## Finding the share of Si replaced by Sn that gives SiC (zinc blende) a wanted density

For SiC (zinc blende), we look for the share of Si replaced by Sn that brings the density to 6.780 g/cm³, within 0.200 g/cm³. Each setting is calculated with MACE-MPA-0, using MACE 0.3.16. Only the following settings can be run: 0, 25, 50, 75 and 100 %.

We start at 25 % and obtain 4.428 g/cm³. The value is below the target. With a single point the direction is not yet known, so we try 0 % next and get 3.155 g/cm³. From the last two results, a straight line meets the target at roughly 71 %. The run at 75 %, the closest available, gives 6.072 g/cm³. A straight line through the last two runs reaches the target at about 93 %. The nearest available setting is 100 %, which gives 6.753 g/cm³. With this, the target 6.780 g/cm³ is met within the tolerance. The search is complete.